Screening crystals that contain indium by their formation energy

Our task is to find a crystal. It should have a formation energy of −0.1852 eV/atom, within 0.0400 eV/atom. The candidates are 12 crystals that contain indium, and we calculate them one by one with PBEsol in SIESTA. The table below lists the mean atomic mass of every candidate. These values are already known.

\begin{tabular}{lrr}
\hline
candidate & structure & mean atomic mass (u) \\
\hline
Ca3In2As4 & Pnnm & 72.2 \\
LiInSe2 & I-42d & 69.9 \\
SrIn2H2 & P-3m1 & 63.9 \\
AlIn4Sb3N2 & R3m & 88.0 \\
InCo4AuSe8 & F-43m & 84.2 \\
Sc2AlInN4 & C2/m & 36.0 \\
InNi3AuBi & P3m1 & 116.1 \\
In6CoCu2Au3 & P2/m & 122.2 \\
InCuAgAu & F-43m & 120.8 \\
In2CuAg & Pmm2 & 100.3 \\
AlGa3InAs5 & R3m & 72.6 \\
GaIn3As4 & R3m & 89.2 \\
\hline
\end{tabular}

The mean atomic mass is a good guide here. For crystals that contain indium, earlier results show that a higher mean atomic mass mostly means a higher formation energy. We choose candidates with this in mind.

First we calculate InCuAgAu. The result is −0.0242 eV/atom. The result is above what we want. We turn to InNi3AuBi, which has a lower mean atomic mass of 116.1 u. Its calculation gives 0.0844 eV/atom. The result for InNi3AuBi is a surprise. It lies further from the target, although the mean atomic mass suggested otherwise. The mean atomic mass is not the only factor. The search continues. Since the result exceeds the target, we turn to a lower mean atomic mass and take In2CuAg, with 100.3 u, which gives 0.1341 eV/atom. Here the rule of thumb fails. In2CuAg moved us away from the target. The mean atomic mass does not explain everything. We continue. Since the value is too high, we try InCo4AuSe8, which has a lower mean atomic mass of 84.2 u. Result: −0.1705 eV/atom. So this crystal matches the target of −0.1852 eV/atom. We can stop the search now.